Search among crystals of two elements for a target effective hole mass

Which of 13 crystals of two elements has an effective hole mass of 0.86 mₑ, within 0.06 mₑ? To answer this, I calculated the effective hole mass of one candidate after another with r2SCAN+D3(BJ) in GPAW.

Each candidate's band gap was already available from earlier calculations. I list them here.

```
candidate    structure  band gap (eV)
TeI               C2/m           0.93
KCl          rock salt           5.98
BeBr2             Ibam           5.95
PbTe       zinc blende           0.68
As2Te3            C2/m           0.53
GaP               R-3m           1.01
GaSe               R3m           1.45
TeI2            rutile           0.90
Bi2Te3            R-3m           0.65
HgS             P3_221           1.57
Li3P            P6/mmm           1.25
TeBr              C2/m           0.96
CuI        zinc blende           1.70
```

Earlier results for crystals of two elements show that those with a larger band gap mostly have a larger effective hole mass. I used this to guide the choice of the next candidate.

The first candidate is HgS, whose effective hole mass comes out as 1.14 mₑ. Because this is too high, I picked TeI2 next, with a smaller band gap (0.90 eV). The calculation yields 0.86 mₑ. That is within the tolerance of the target, and I stopped the search at this crystal.